### A search of crystals of space group P-4m2 that contain nitrogen for a prescribed mean nearest-neighbour distance

Calculations with PET-OMat-S in UPET are made, one candidate after another, to find which of 11 crystals of space group P-4m2 that contain nitrogen reaches a mean nearest-neighbour distance of 2.11 Å within 0.01 Å. The following table gives the mean atomic mass of every candidate, which is available beforehand:

```
candidate   mean atomic mass (u)
InAlN2                        42
RbInCuN2                      58
ZrTlCuN2                      77
Al2AsN                        36
V3Zn3Ga2N2                    52
KLiMoN2                       34
NaVCuN2                       33
In2AsN                        80
ScIn5N6                       59
ZnSnN2                        53
TiTlCuN2                      69
```

Earlier results for crystals of space group P-4m2 that contain nitrogen show that those with a higher mean atomic mass mostly have a larger mean nearest-neighbour distance. This guides the choice of candidates.

The first calculation concerns KLiMoN2, and the result is 2.16 Å.

A lower mean atomic mass is called for, as the last value was too high. For NaVCuN2, with a mean atomic mass of 33 u, the calculation gives 2.10 Å.

This crystal therefore meets the requirement, and the search ends.